Problem: which of 15 crystals that contain hafnium has an elastic constant C12 of 91.35 GPa, within 5.00 GPa? The elastic constant C12 is calculated with MACE-MPA-0+D3(BJ) in MACE, one candidate at a time. The table gives the mean nearest-neighbour distance of the candidates, taken from earlier calculations.

| candidate | mean nearest-neighbour distance (Å) |
|---|---|
| Sr3HfSnO7 (I4mm) | 2.1776 |
| HfSeS (P3m1) | 2.5738 |
| HfO2 (fluorite) | 2.1858 |
| HfZnO3 (R3c) | 1.9993 |
| BaHfP2O8 (P-3m1) | 1.6996 |
| La2Hf3Ag2O10 (I4/mmm) | 2.0972 |
| BaHfAl2O6 (P4/mmm) | 2.0048 |
| Hf2SeS3 (P3m1) | 2.5546 |
| Hf3SnO8 (P-43m) | 2.0703 |
| HfSe2 (CdI2 type) | 2.6673 |
| Sr2HfGeO6 (Fm-3m) | 2.0984 |
| ZrHf4Se10 (P-3m1) | 2.6720 |
| Zr3Hf4TiS16 (P-3m1) | 2.5130 |
| ZrHfTiSiO8 (I-4m2) | 1.7928 |
| Zr2Hf3Se7S3 (P3m1) | 2.6311 |

Within crystals that contain hafnium, earlier results show that candidates with a larger mean nearest-neighbour distance mostly have a lower elastic constant C12. The next candidate is chosen accordingly. Hf3SnO8 is calculated first and gives 149.36 GPa. The last result is too high, so the next candidate has a larger mean nearest-neighbour distance: Zr3Hf4TiS16, with 2.5130 Å. It gives 33.35 GPa. From the last two results, a straight line places the target near a mean nearest-neighbour distance of 2.2917 Å. Nearest among those left: HfO2 (2.1858 Å). Result: 88.79 GPa. The result is within the tolerance, so this is the crystal that was looked for.